## Which of the crystals of space group R3m reaches a chosen formation energy

Which of 9 crystals of space group R3m has a formation energy of -1.3037 eV/atom, within 0.0500 eV/atom? We calculate the formation energy with rSCAN in VASP, one candidate at a time.

The starting point is the volume per atom of each candidate, which earlier calculations supply as follows.

```
candidate    volume per atom (Å³)
Tl3AsO3                    21.016
Ti2AlN                     13.075
Ti2GaN                     12.908
Al3GaSb2As2                26.121
GeTe                       28.166
AlSbAsN                    20.535
GaHgSbTe                   32.042
AlGaO3                      9.619
Ti2InN                     14.314
```

For crystals of space group R3m, previous results indicate that volume per atom and formation energy mostly rise together, so that a larger volume per atom points to a higher formation energy. This serves as a guide in the search.

The search starts with GaHgSbTe. Its formation energy is -0.2105 eV/atom.

This result is too high, so we turn to a crystal with a smaller volume per atom: Tl3AsO3, whose volume per atom is 21.016 Å³. It gives -0.9565 eV/atom.

A straight line through the last two results puts the target at a volume per atom of about 15.884 Å³. Among the remaining candidates, Ti2InN comes nearest (14.314 Å³), and it gives -1.2178 eV/atom.

Drawing a straight line through the two latest results, we expect the target at a volume per atom of roughly 12.111 Å³. Ti2GaN, with 12.908 Å³, lies nearest among the rest. It yields -1.3366 eV/atom.

With this crystal the search reaches its goal. It takes four runs in all.